Among 9 crystals that contain tantalum, we look for one whose maximum zone-centre phonon frequency without LO shift is 228 cm⁻¹, to within 20 cm⁻¹. Each candidate is calculated in turn with PET-OMat-S, using UPET.

Earlier calculations give the volume per atom of every candidate. These values are collected in the following table.

```
candidate     structure  volume per atom (Å³)
TaRu3N4           P-3m1                10.932
Ba2LaTaO6         Fm-3m                16.797
Ta8Co            I4/mmm                17.385
TaMnZn             Ama2                14.066
Ta3NiC4            Immm                10.421
Ta3Cu        Cu3Au type                16.853
TaWMo3               Cm                16.290
TaAlW2Mo4          R-3m                16.021
TaNb3Bi2As2        Pmm2                20.644
```

For crystals that contain tantalum, previous results indicate that the volume per atom and the maximum zone-centre phonon frequency without LO shift tend to move in opposite directions, those with a larger volume per atom mostly having a lower maximum zone-centre phonon frequency without LO shift. We use this to pick candidates. For TaRu3N4, the first candidate, the calculation gives a maximum zone-centre phonon frequency without LO shift of 549 cm⁻¹. Since the value is too high, the next candidate is TaMnZn, with a larger volume per atom of 14.066 Å³. Its result is 364 cm⁻¹. The two latest results, taken on a straight line, point to a volume per atom of roughly 16.370 Å³. We choose TaWMo3, whose volume per atom of 16.290 Å³ is the nearest remaining, and obtain 239 cm⁻¹. TaWMo3 meets the target with 239 cm⁻¹, after three runs.